This section searches 8 crystals that contain gold for a minimum direct gap of 0.5 eV within 0.1 eV. Each candidate is calculated in turn with PBEsol in ABINIT 10.8.3.

The table below collects the formation energy of every candidate from earlier calculations.

| candidate | formation energy (eV/atom) |
|---|---|
| YAuO2 (P6_3/mmc) | -2.27 |
| Na3AuO3 (P4_2/mnm) | -1.10 |
| Li3AuO (Pm-3m) | -1.17 |
| Rb2AlAuF6 (Fm-3m) | -2.58 |
| MgTiAu2Ge2 (R3m) | -0.37 |
| Na3AuO (Pm-3m) | -0.76 |
| ScAuO2 (R-3m) | -2.27 |
| GaAu2BiO4 (P-3m1) | -0.79 |

Earlier results establish a rule that holds for crystals that contain gold: as the formation energy rises, the minimum direct gap mostly falls. This rule steers the search. The first candidate is Na3AuO3, and its minimum direct gap comes out as 2.1 eV. Since the result is too high, the next candidate has a higher formation energy. We choose MgTiAu2Ge2 (-0.37 eV/atom) and obtain 0.4 eV. The value lies within the tolerance, so this is the crystal in question and no further candidates need checking.